This search asks at which pressure MoP (WC type) reaches a basal-plane Drude plasma energy of 5.38 eV, within 0.01 eV. VASP with AM05 supplies the values. The available runs use 0, 2, 4 and 6 GPa, and nothing lies in between.

The first run, at 0 GPa, gives 5.29 eV. The search starts at the end of the available range, but the value there is too low. As a result, every remaining candidate lies on one side, and 4 GPa comes next. It yields 5.38 eV. This meets the target of 5.38 eV within the tolerance, after two runs in total.